To find a crystal among 12 crystals that contain barium with a formation energy of -2.337 eV/atom to within 0.100 eV/atom, sequential LDA calculations were carried out in Quantum ESPRESSO. For each candidate, the volume per atom had been obtained in earlier calculations. These values are shown below.

| candidate | volume per atom (Å³) |
|---|---|
| BaAl2AuGe (I4mm) | 21.26 |
| BaHF (half-Heusler) | 18.93 |
| Ba2SbCl (R-3m) | 36.17 |
| Ba4Hf2TiPbO12 (I4/mmm) | 13.71 |
| BaSrCuO3 (Imm2) | 15.03 |
| BaMg2SbAs (C2/m) | 28.08 |
| BaSe2 (C2/c) | 30.93 |
| BaSnO3 (cubic perovskite) | 13.70 |
| Ba2AsCl (R-3m) | 33.69 |
| Ba8Bi4NF (C2/m) | 36.05 |
| BaSi6 (Cmcm) | 19.14 |
| BaSrHf2O6 (Fm-3m) | 13.55 |

Among crystals that contain barium, a larger volume per atom had mostly gone with a higher formation energy in earlier results, and this was used to select the next candidate. The calculation for Ba2AsCl, the first candidate, yielded -1.798 eV/atom. The result exceeded the target, so a candidate with a smaller volume per atom was calculated next. For BaMg2SbAs, with 28.08 Å³, the result was -0.887 eV/atom. The value for BaMg2SbAs did not follow the rule of thumb and lay further from the target. The volume per atom alone thus did not decide the outcome, and the search proceeded. To lower the result, we selected Ba4Hf2TiPbO12, whose volume per atom of 13.71 Å³ was smaller, and obtained -3.278 eV/atom. Drawing a straight line through the last two results gave an estimated volume per atom of about 19.37 Å³. The closest remaining candidate was BaSi6, with 19.14 Å³, which gave -0.172 eV/atom. The last two results, joined by a straight line, pointed to a volume per atom of about 15.36 Å³. Among those left, BaSrCuO3 was closest at 15.03 Å³, and it gave -2.325 eV/atom. The search among crystals ended here, as this candidate matched the target within the tolerance.